Among 11 crystals that contain sulfur, we search for a minimum direct gap of 2.427 eV, with a tolerance of 0.080 eV. The minimum direct gap is calculated for one candidate after another, with PW91 in FLEUR. Before these calculations, the structures had been relaxed with a different method, r2SCAN.

The table below gives the known mean atomic mass of every candidate.

| candidate | structure | mean atomic mass (u) |
|---|---|---|
| PtS | P4_2/mmc | 113.57 |
| Sc2BeP2S | P-6m2 | 32.16 |
| Zn4TeSe2S | P3m1 | 72.39 |
| Pb3SeS2 | I4/mmm | 127.45 |
| ZnCdSeS | P3m1 | 72.21 |
| ZnS | P6_3mc | 48.72 |
| BeS | P4_2/mnm | 20.54 |
| ZnS | NiAs type | 48.72 |
| Rb2S | antifluorite | 67.67 |
| BePb2SeS2 | P3m1 | 94.42 |
| ZnS | zinc blende | 48.72 |

Among crystals that contain sulfur, a higher mean atomic mass mostly goes with a smaller minimum direct gap. This is known from earlier results. It guided my choice.

For BeS, the first candidate, we get 3.941 eV. That value is too high. We move to a higher mean atomic mass and take Rb2S, whose mean atomic mass is 67.67 u. The result is 2.404 eV. The value is close enough to 2.427 eV. This crystal is the answer.